## Tuning the volume per atom of AlP (zinc blende) by strain along [111] under uniaxial stress

For AlP (zinc blende), the volume per atom should reach 21.655 Å³, give or take 0.020 Å³. The setting varied is the strain along [111] under uniaxial stress, and each run uses GFN1-xTB in tblite. Runs are available only at the following settings: 0, +1.2, +2.4 and +3.6 %.

The first run, at +3.6 %, gives 21.985 Å³.

Going to +1.2 % is the natural next step, because the value is too high and stretching a crystal usually gives it more volume. The run at +1.2 % gives 21.657 Å³. That is within the tolerance, so the search ends here.